Biaxial strain in the (001) plane as a means of setting the volume per atom of Y2O3 (Ia-3)

At which biaxial strain in the (001) plane does the volume per atom of Y2O3 (Ia-3) come to 14.974 Å³, within 0.020 Å³? This question is addressed by PBEsol calculations performed with VASP 6.6.1. The settings considered here are limited to -1.2, 0, +1.2 and +2.4 %.

An initial run at 0 % yields 14.643 Å³.

The present value is too low. Because stretching a crystal usually gives it more volume, the appropriate next setting is +1.2 %, and this yields 14.810 Å³.

The last two runs, joined by a straight line, indicate a setting of about +2.4 %. The nearest available choice is +2.4 %, returning 14.967 Å³.

This value meets the target within the tolerance, and no further calculations are required.